# Finding the thickness of a hydrogen-capped film with (110) faces that gives SiGe (zinc blende) a chosen electron affinity

Aim: find the thickness of a hydrogen-capped film with (110) faces at which SiGe (zinc blende) has an electron affinity of 3.448 eV, within 0.020 eV. Method: PBE, run in CP2K 2026.2. Calculations are limited to 5.9, 9.9, 13.9 and 17.8 Å.

The first run, at 5.9 Å, gives 3.144 eV. The first run used the setting at one end of the range, and its value was too low. Only settings on one side remain, so 9.9 Å is next. It gives 3.369 eV. That moved towards the target without reaching it, so the next run goes further, to 17.8 Å. It gives 3.537 eV. The results at 9.9 Å and 17.8 Å bracket the target. At 13.9 Å, between them, the value is 3.453 eV. That meets the target of 3.448 eV within the tolerance, so no further runs are needed.